We want to find the shear strain between [11-20] and [0001] at which AlW3C2 (P6_3/mmc) has a mean nearest-neighbour distance of 2.219 Å, with a tolerance of 0.001 Å. To do this, we run PET-OMAD-S calculations in UPET at several settings. Only a fixed set of settings is available for the runs, namely 0, +1.12, +2.25 and +3.38 %.

At 0 %, the starting point, the calculation yields 2.234 Å.

We started at the edge of the range of settings. That result was too high, which left only the settings on one side as candidates. Of these, +2.25 % came next, with a result of 2.220 Å.

This meets the target within the tolerance, and the search stops here. All together, two runs were made.